## Tuning the mean nearest-neighbour distance of TiNbSi4 (Amm2) by biaxial strain in the (001) plane

Goal: a mean nearest-neighbour distance of 2.44 Å for TiNbSi4 (Amm2), within 0.01 Å, by choice of biaxial strain in the (001) plane. The runs are done with MACE-MPA-0 in MACE 0.3.16. Only the settings -4.5, -3, -1.5 and 0 % are available for runs.

A first run at 0 % returns 2.51 Å. It is known that stretching a crystal usually moves its atoms apart. The value so far is too high, so the next run uses -1.5 %, with a result of 2.49 Å. A straight line through the last two points hits the target at about -5.3 %. At -4.5 %, the closest available, we obtain 2.44 Å. The result lies within the tolerance, and the target of 2.44 Å is met after three runs.